## Finding the biaxial strain in the (0001) plane that gives GaAlN2 (R-3m) a wanted band gap

The aim is to find the biaxial strain in the (0001) plane at which GaAlN2 (R-3m) has a band gap of 2.50 eV, to within 0.02 eV. Runs are made with PW91 in FLEUR. Structural relaxation was done first, with PBEsol, and the calculations here were run on the resulting structures. Only the following settings can be run: -2, -1, 0, +1 and +2 %.

The first run, at +1 %, gives 2.19 eV.

Too low. One run alone does not tell which way to move, so a second run follows at 0 %, giving 2.37 eV.

From the last two results, a straight line meets the target at roughly −0.7 %. The run at −1 %, the closest available, gives 2.43 eV.

A straight line through the last two runs reaches the target at about −2.2 %. The nearest available setting is −2 %, which gives 2.49 eV.

Since this lies within the tolerance, the setting is accepted and the search ends.